To find the biaxial strain in the (0001) plane at which WMoSe2S2 (P-6m2) attains an in-plane stress of 1.306 GPa, within 0.300 GPa, we performed a series of r2SCAN+D3(BJ) calculations with the unnamed code. Since runs are possible only at -1, -0.5, +0.5 and +1 %, the answer is restricted to these values.

At -0.5 %, the initial run gives -1.433 GPa.

It is known that more stretching needs more tensile stress. As the current result was too low, this pointed to +0.5 % as the next setting, and the run there gave 1.236 GPa. The result is thus within the tolerance, and the search concluded after two runs in total.